Suppose we want the volume per atom of La2O3 (P-3m1) to be 16.3 Å³, within 0.1 Å³. At which share of La replaced by Y does this happen? We find out through calculations with HSE06, run in the unnamed plane-wave code. Only 0, 25, 50, 75 and 100 % are available as settings for the runs, and any answer must be chosen from among them.

At 100 %, the starting point of the search, the result is 13.4 Å³. Since the first run sat at the edge of the available settings and its value was too low, all remaining candidates lie on one side. Of these, 75 % comes next, and it gives 14.2 Å³.

The last two runs define a straight line that crosses the target at around 9 %. At 0 %, the closest setting to that, the result is 16.3 Å³. This is close enough to 16.3 Å³ to count as a match, so no further runs are needed. In total we made three runs.